The biaxial strain in the (010) plane is adjusted until the density of TaCo3Ir3Mo (Amm2) lies within 0.03 g/cm³ of 15.80 g/cm³. Each run uses MACE-MPA-0 as implemented in MACE. Runs could be carried out at -1.5, -0.75, 0, +0.75 and +1.5 % and at no other setting.

A first calculation is made at −1.5 %. It yields 16.11 g/cm³. The value obtained so far was too high. It is known that stretching a crystal usually lowers its density. The next run therefore used 0 %, on the side this points to. It gave 15.82 g/cm³. This value is within the tolerance. The search ends after two runs.